We searched among 14 crystals that contain gallium for one with a band gap of 1.02 eV, within 0.06 eV, calculating the band gap of one candidate at a time with PW91 in GPAW 26.7.0.

The volume per atom of each candidate was already known from earlier calculations and is listed below.

| candidate | structure | volume per atom (Å³) |
|---|---|---|
| AlGaInP3 | Imm2 | 22.66 |
| GaInAs2 | P3m1 | 26.64 |
| GaP | zinc blende | 21.23 |
| GaN | NiAs type | 10.07 |
| ScGaN2 | R-3m | 10.60 |
| ScAlGaN3 | P3m1 | 9.92 |
| Ga2SbAs | Pmc2_1 | 26.79 |
| Ga5InSb3P3 | Pm | 26.13 |
| GaSi | I-4m2 | 17.51 |
| Ga3SbAs2 | I-4m2 | 25.82 |
| GaSb | zinc blende | 29.82 |
| GaInP2 | P-4m2 | 23.63 |
| GaAl3As4 | P-43m | 23.59 |
| GaAlP2 | R3m | 21.05 |

The choice was guided by earlier results for crystals that contain gallium: among them, a larger volume per atom mostly came with a smaller band gap. The first candidate was Ga2SbAs, whose band gap came out as 0.00 eV. Since the value was below the target, the search moved to a smaller volume per atom with GaSi, at 17.51 Å³, which gave 0.00 eV. The last value fell short of the target, so GaN, with its smaller volume per atom of 10.07 Å³, was calculated next, giving 0.99 eV. The result was within the tolerance of the target, which identified this crystal as the one sought.